### Screening sheets that contain selenium for a target ionisation energy

Among 8 sheets that contain selenium, a crystal with an ionisation energy of 5.560 eV, within 0.010 eV, was sought. Candidates were calculated one after another with PBE+D3 in SIESTA. The structures used here had previously been relaxed with PBE+D3(BJ). Before the search, the band gap of every candidate was available from earlier work, and these values were tabulated as follows.

| candidate | form | band gap (eV) |
|---|---|---|
| GaSe | single layer | 2.19 |
| Bi2Se3 | 3 layers | 0.44 |
| Ga3In3Se4S2 | single layer | 1.86 |
| Bi5SbTe8Se | 2 layers | 0.55 |
| MgSbSe3 | single layer | 1.08 |
| GeSnSe4 | 2 layers | 0.20 |
| InSe | 2 layers | 1.18 |
| Ga5In3Se8 | single layer | 1.87 |

In selecting candidates, I relied on the trend found earlier for sheets that contain selenium: those with a larger band gap mostly showed a higher ionisation energy. Starting with InSe, the ionisation energy was found to be 5.654 eV. This was too high, so a crystal with a smaller band gap was tried next: MgSbSe3, with a band gap of 1.08 eV. It gave 5.975 eV. Contrary to the rule of thumb, MgSbSe3 moved the result away from the target. The band gap evidently did not decide the outcome on its own, and the search went on. Since the result was too high, the next candidate was chosen with a smaller band gap. This was Bi2Se3 (0.44 eV), which gave 5.556 eV. This crystal met the target within the tolerance, which concluded the search after three runs.